Which of 10 crystals that contain tungsten reaches a density of 13.435 g/cm³? A deviation of up to 0.400 g/cm³ is accepted. The candidates are calculated one after the other, using r2SCAN in the unnamed plane-wave code.

The mean atomic mass is available for all candidates. The table shows it.

| candidate | structure | mean atomic mass (u) |
|---|---|---|
| BaWS4 | I4_1/a | 74.90 |
| Ti2TaW5 | I4/mmm | 149.49 |
| Al5CuRuW | P4/mmm | 60.42 |
| Mg2CdWTe6 | Imm2 | 111.05 |
| W3Mo4 | R-3m | 133.62 |
| Nb3W5 | R32 | 149.74 |
| TiNb3Ru5W | Pm | 101.58 |
| TiTaAl5W | P4/mmm | 68.45 |
| CrWSi4 | C2/m | 58.03 |
| Ti5Ru4W | P4/mmm | 82.75 |

Earlier results for crystals that contain tungsten show a trend. Those with a higher mean atomic mass mostly have a higher density. This guides the choice of candidates.

Run 1: Nb3W5. Result: 14.725 g/cm³. The last result is too high. A crystal with a lower mean atomic mass is next. This is W3Mo4, with a mean atomic mass of 133.62 u. It gives 13.715 g/cm³. The condition is fulfilled by this crystal. No further candidates are examined.